## Worked exercise: setting the mean nearest-neighbour distance of Ge2SnTe2Se (Imm2) through the biaxial strain in the (001) plane

We wanted to find the biaxial strain in the (001) plane at which the mean nearest-neighbour distance of Ge2SnTe2Se (Imm2) came to 2.8564 Å, within 0.0010 Å, and answered this with PBE calculations in CP2K. The available settings were 0, +1.2, +2.4 and +3.6 %, and no calculations were made between or beyond them.

Starting at 0 %, we found 2.8375 Å. Given a value that was too low, and given that stretching a crystal usually moves its atoms apart, the search moved to +1.2 %. The calculation returned 2.8469 Å. According to a straight line through the two latest points, the target lay near +2.4 %. A run at +2.4 %, as close to this as possible, gave 2.8564 Å. The value was within the tolerance of the target, which ended the search.